Among 10 crystals that contain sodium, which has an elastic constant C12 of 34.7 GPa? We accept a deviation of 2.0 GPa. The elastic constant C12 comes from PBE calculations in GPAW, one candidate at a time.

The volume per atom of every candidate is known from earlier calculations. The table lists them.

| candidate | volume per atom (Å³) |
|---|---|
| Na3Li3P2 (P3m1) | 19.5 |
| NaYF4 (R-3m) | 14.3 |
| NaCuBr2 (P4/mmm) | 23.0 |
| Rb2NaYF6 (Fm-3m) | 18.2 |
| K2NaYF6 (Fm-3m) | 17.5 |
| RbNaHI (P4mm) | 35.1 |
| NaCuAs (P6_3/mmc) | 21.3 |
| Na2InTl (F-43m) | 26.8 |
| NaAgCl2 (P4/mmm) | 22.4 |
| KNaTa2O6 (P4/mmm) | 12.9 |

For crystals that contain sodium, earlier results show that a larger volume per atom mostly goes with a lower elastic constant C12. This guides the choice.

First comes Na2InTl, with a result of 19.1 GPa.

The value is too low. Next comes NaCuAs, whose volume per atom is smaller, at 21.3 Å³. It gives 58.8 GPa.

Assuming a straight line through the last two results, the target lies at a volume per atom of about 24.6 Å³. We pick NaCuBr2, whose volume per atom of 23.0 Å³ is closest, and get 24.3 GPa.

A straight line through the last two results puts the target at a volume per atom of about 22.5 Å³. The closest remaining candidate is NaAgCl2, at 22.4 Å³. It gives 27.8 GPa.

The search ends without a match. By the results so far and the search rule, the wanted crystal should have a volume per atom between 21.3 Å³ and 22.4 Å³. No untried candidate lies in that range. The closest result was NaAgCl2's, at 27.8 GPa.